## Finding the biaxial strain in its plane that gives TiSn2S6 (single layer) the desired mean nearest-neighbour distance

Calculations with PBEsol in GPAW were used to determine at which biaxial strain in its plane the mean nearest-neighbour distance of TiSn2S6 (single layer) comes to 2.4963 Å, within 0.0010 Å. Runs are available at -1.5, -0.75, 0, +0.75 and +1.5 % and at no other settings, which means the setting in question can only be one of these.

The search begins at 0 %, where the result is 2.4902 Å. It is known that stretching a crystal usually moves its atoms apart. With the current value too low, this pointed the search toward +1.5 %, and the run there gave 2.5019 Å. A straight line through the last two runs reaches the target at about +0.78 %, so the nearest available setting, +0.75 %, is taken next and gives 2.4960 Å. The result is within the tolerance of the target, which concludes the search.

The table below lists every run described above, in the order in which it was carried out.

| strain (%) | mean nearest-neighbour distance (Å) |
|---|---|
| 0 | 2.4902 |
| 1.5 | 2.5019 |
| 0.75 | 2.4960 |